## Search over biaxial strain in the (0001) plane for a given strain normal to the plane of MoN (P6_3mc)

This search determines the biaxial strain in the (0001) plane that gives MoN (P6_3mc) a strain normal to the plane of 0.28 % within 0.06 %. Each run is a PBE calculation in VASP. The available settings are limited to -1, -0.5, +0.5 and +1 %.

Starting at -1 %, the result is 0.59 %. The next run uses +0.5 % and gives -0.30 %. It was chosen because the value so far is too high and a crystal that is stretched in a plane usually gets thinner across it. A linear estimate based on the last two runs gives roughly -0.48 %. The next run uses -0.5 %, nearest to that, and yields 0.30 %. The value falls inside the tolerance, which ends the search.

For reference, all runs are tabulated below in the order of execution.

```
strain (%)  normal strain (%)
-1                       0.59
0.5                     -0.30
-0.5                     0.30
```